**Which of the point defects in crystals that contain aluminium has the wanted substitution energy**

The task: among 12 point defects in crystals that contain aluminium, find a crystal with a substitution energy of 1.0 eV, within 0.1 eV. VASP 6.6.1 with PBEsol calculates one candidate after another.

We know the change in volume per atom of each candidate from earlier calculations, and the table shows these values.

```
candidate   crystal structure                                                                defect  change in volume (%)
LaAl6                  P4/nbm                                            Ba-doped, cell of 28 atoms                  1.58
AlTlS2               P6_3/mmc                                            Mn-doped, cell of 32 atoms                 -0.27
Al4GaP5                   I-4                                            Si-doped, cell of 30 atoms                  0.88
GaAlN2                     Pm                                             C-doped, cell of 24 atoms                  1.19
AlInSbN                   R3m                                             S-doped, cell of 28 atoms                 -1.71
Zn3Al2S6                   R3                                            Cl-doped, cell of 33 atoms                  1.86
Al3Ir              Cu3Au type                                            Ru-doped, cell of 32 atoms                 -0.10
Al2AsP                    R3m  Se-doped, +1.5% biaxial strain in the (0001) plane, cell of 28 atoms                 -0.33
Ti3Al                P6_3/mmc                                            Fe-doped, cell of 24 atoms                 -1.10
ZnAlGaS4                  I-4                                            Bi-doped, cell of 35 atoms                  4.61
AlGaIn2Sb4              P-4m2                                            Mg-doped, cell of 32 atoms                  0.85
Al3GaO6                    R3                                            Hg-doped, cell of 40 atoms                  2.74
```

Earlier results for point defects in crystals that contain aluminium guide the search. In these crystals, the substitution energy is mostly higher when the change in volume per atom is larger.

The first candidate, C-doped GaAlN2, gives 3.8 eV. Since the value is too high, we choose Fe-doped Ti3Al, with a smaller change in volume per atom of -1.10 %. The calculation gives 1.7 eV. Too high, so we pick a crystal with a smaller change in volume per atom, namely S-doped AlInSbN at -1.71 %. It yields -2.0 eV. The results collected so far and the rule behind the search point to a change in volume per atom between -1.71 % and -1.10 %. The untried candidates do not reach into this window, so the search closes without a find. Of the crystals computed, Fe-doped Ti3Al comes closest, with 1.7 eV.